We sought the pressure at which the density of Ni2Pt2Si3Ge (Pm) reaches 10.194 g/cm³, within 0.030 g/cm³, using PET-MAD-S 1.6 calculations in UPET 0.3.1. Runs can be carried out only at 0, 2.5, 5, 7.5 and 10 GPa, with no intermediate settings.

The search starts at 0 GPa with a result of 9.906 g/cm³.
So far the value is too low. It is known that pressure raises the density, and the search therefore continues with 5 GPa, for which we obtain 10.207 g/cm³.
With this result inside the tolerance, the search stops, having taken two runs in total.
By interpolating between the calculated points, we estimate that exactly 10.194 g/cm³ is reached near 4.78 GPa.